## A wanted effective hole mass among crystals of three elements: search notes

I go through 13 crystals of three elements one by one, calculating the effective hole mass with r2SCAN in the unnamed code, until one is within 0.050 mₑ of 0.995 mₑ.

For each candidate the band gap is already known from earlier calculations, as follows.

```
candidate  structure  band gap (eV)
ZnSnP2         I-42d            1.3
GaCuS2          R-3m            0.8
Zr2GeO6        P-3m1            2.7
MgZn2Te3        Imm2            2.1
Si3Ge3N8        R-3m            2.3
Hf3N2O3         Cmcm            3.7
Tl4SeS3         Fmm2            0.7
Si4Ge5Sn       I-4m2            0.4
NbAlO4          Pbcn            3.2
LaLuO3          R-3c            4.4
BaSrO4          Cmmm            3.1
HfSi7C8          R3m            1.3
FeTeS         Pmn2_1            0.7
```

In earlier results for crystals of three elements, band gaps and effective hole masses mostly rise together, a larger band gap with a larger effective hole mass. That guides which candidate I try.

1. First candidate: Si4Ge5Sn. Its effective hole mass comes out as 0.136 mₑ.
2. The result is too low. Next is MgZn2Te3, with a band gap of 2.1 eV, which is larger. It gives 0.297 mₑ.
3. Too low, so next a crystal with a larger band gap: Hf3N2O3, at 3.7 eV. It gives 0.947 mₑ.

That is the one. I stop here.